A target maximum zone-centre phonon frequency without LO shift among crystals of three elements

The goal is to find, among 10 crystals of three elements, a crystal whose maximum zone-centre phonon frequency without LO shift is 174 cm⁻¹ to within 20 cm⁻¹. The maximum zone-centre phonon frequency without LO shift was computed with PET-MAD-S 1.6 in UPET 0.3.1, candidate by candidate.

From earlier calculations we already know the volume per atom of every candidate:

```
candidate	structure	volume per atom (Å³)
K2LiAs	P6_3/mmc	29.73
Al5P3N2	R3m	16.07
CaAuBi	half-Heusler	27.68
InAu4Bi	R3	20.91
NbAlC	R3m	12.67
TiAl2Mo	P3m1	15.98
LuRu3Si2	P6/mmm	15.51
TaNb4N5	I4/m	10.86
Hg2PbP2	P-4m2	23.63
ZrHfN2	P6_3/mmc	11.93
```

The earlier results for crystals of three elements point to a trend: a larger volume per atom mostly goes along with a lower maximum zone-centre phonon frequency without LO shift. That's what guides the choice here.

I started with Hg2PbP2, which gives 198 cm⁻¹. Since the result is above the target, I picked a crystal with a larger volume per atom, CaAuBi with 27.68 Å³, and got 173 cm⁻¹. This crystal fits 174 cm⁻¹, which means the search is over after two runs.